**Searching crystals that contain iridium for a given Grüneisen parameter**

Which of 8 crystals that contain iridium has a Grüneisen parameter of 1.71, within 0.03? I calculate the Grüneisen parameter with PET-OMAD-S in UPET, one candidate at a time. From earlier calculations I already know the shear modulus of each candidate:

```
candidate     structure  shear modulus (GPa)
Y4CuIr3           Im-3m                35.55
Al2RhIr          P4/mmm               107.34
PtIrSi     half-Heusler                87.55
ZrIr3        Cu3Au type               150.16
AgIr3            P4/mmm               129.61
YIr           CsCl type                27.65
PdIr3        Cu3Au type               164.37
IrRu3        Cu3Au type               234.60
```

Among crystals that contain iridium, a higher shear modulus mostly goes with a larger Grüneisen parameter, as earlier results show. This tells me which candidate to try.

My first calculation is for IrRu3, and it gives 2.51. That is too high, so I turn to a crystal with a lower shear modulus: AgIr3, whose shear modulus is 129.61 GPa. It gives 2.05. Fitting a straight line through the two latest results, I estimate a shear modulus of about 52.01 GPa. No remaining crystal is closer than Y4CuIr3, with 35.55 GPa, which gives 1.76. Too high, so the next candidate should have a lower shear modulus. I pick YIr, with 27.65 GPa, which gives 1.73. That matches the target of 1.71, and I stop after four runs.